Among 11 crystals of space group Cm, one with a minimum direct gap of 0.605 eV, within 0.090 eV, is wanted. Calculations with PBE in Quantum ESPRESSO 7.5 treat one candidate at a time. For each candidate, the volume per atom is already known from previous calculations. The table below shows these values.

<table>
<tr><th>candidate</th><th>volume per atom (Å³)</th></tr>
<tr><td>AlGa3AsP3</td><td>21.56</td></tr>
<tr><td>Zn2Al3GaO8</td><td>10.38</td></tr>
<tr><td>MgCd7Te5Se3</td><td>33.47</td></tr>
<tr><td>YAlGaN3</td><td>13.10</td></tr>
<tr><td>Al3Ga2Sb2As3</td><td>26.09</td></tr>
<tr><td>Cd3Te2S</td><td>32.72</td></tr>
<tr><td>HfNb2GeO8</td><td>14.34</td></tr>
<tr><td>Y2In3BP6</td><td>24.06</td></tr>
<tr><td>Al2GaSbAs2</td><td>25.63</td></tr>
<tr><td>ScAlO3</td><td>10.97</td></tr>
<tr><td>Si2GeC5</td><td>9.62</td></tr>
</table>

Among crystals of space group Cm, a larger volume per atom has in earlier results mostly gone together with a smaller minimum direct gap. The search draws on this tendency.

A first calculation for ScAlO3 gives a minimum direct gap of 4.157 eV. This is too high, so a crystal with a larger volume per atom comes next. It is MgCd7Te5Se3, with a volume per atom of 33.47 Å³, and it gives 0.584 eV. This meets the target of 0.605 eV within the tolerance. The crystal sought has been found after two runs.